We want a crystal with a transverse speed of sound of 3.60 km/s, within 0.05 km/s, from a list of 9 crystals of space group P4mm that contain carbon. Method: PET-OMAD-S, program: UPET, one candidate per run. Each candidate's mean nearest-neighbour distance is known from previous calculations and listed below.

```
candidate	mean nearest-neighbour distance (Å)
Hf3TiCN3	2.171
Ca2LaPC	2.476
Zr2Nb2CN3	2.190
Hf2Nb2CN3	2.170
Nb2V2CN3	2.068
YMg2PC	2.301
Hf3WCN3	2.175
YMg2AsC	2.364
Ti2Nb2CN3	2.109
```

In earlier results for crystals of space group P4mm that contain carbon, those with a larger mean nearest-neighbour distance mostly showed a lower transverse speed of sound. So we lean on the mean nearest-neighbour distance when choosing.

1. The first run is Ti2Nb2CN3, giving 4.82 km/s.
2. Too high, so we chose YMg2AsC, with a larger mean nearest-neighbour distance of 2.364 Å. It gives 3.57 km/s.

YMg2AsC does it, with 3.57 km/s. That is two runs in total.